Using rigid-ion Morse in LAMMPS 22 Jul 2025, we determined the biaxial strain in the (001) plane required for the volume per atom of Ba2TiSnO6 (Fm-3m) to equal 13.397 Å³ within 0.010 Å³. Runs are available at -2.25, -1.5, -0.75 and 0 % and at no other settings.

An initial calculation at -0.75 % returned 13.299 Å³.

It is known that stretching a crystal usually gives it more volume. With the current value too low, the search moved to 0 %, where the result was 13.399 Å³. With this value inside the tolerance, the search was concluded.